Which of the crystals of space group R3 has the wanted formation energy

The aim is to find, among 15 crystals of space group R3, a crystal whose formation energy is -0.50 eV/atom, to within 0.08 eV/atom. Candidates are calculated one after the other using PBEsol in VASP. For each candidate, the mean nearest-neighbour distance is known from earlier calculations:

```
candidate      mean nearest-neighbour distance (Å)
AlFeBi2O6                                   1.9962
MgHgGeSnO6                                  1.9814
Pt3Se4S2                                    2.4511
Ru4Si3Ge                                    2.3962
Li2MoGeS6                                   2.3145
GaFeBi2O6                                   2.0145
Sc2SnPbO6                                   2.0978
NaNb2CuO6                                   1.9593
Ba3Al3SiGe2H3                               2.1451
ZrTiCd2O6                                   2.0286
Al3InO6                                     1.8984
CdCo2SnO6                                   1.9417
GaFeSb2O6                                   1.9485
LaFeSb2O6                                   2.0543
InFeBi2O6                                   2.0917
```

Among crystals of space group R3, a larger mean nearest-neighbour distance has mostly gone with a higher formation energy in earlier results. That is a useful guide for picking the next candidate. The first candidate is MgHgGeSnO6, and its formation energy comes out as -1.68 eV/atom. That is below the target. Next comes Ba3Al3SiGe2H3, with a larger mean nearest-neighbour distance of 2.1451 Å, and it gives -0.55 eV/atom. That matches -0.50 eV/atom within the tolerance, so this crystal is the one sought, found after two runs.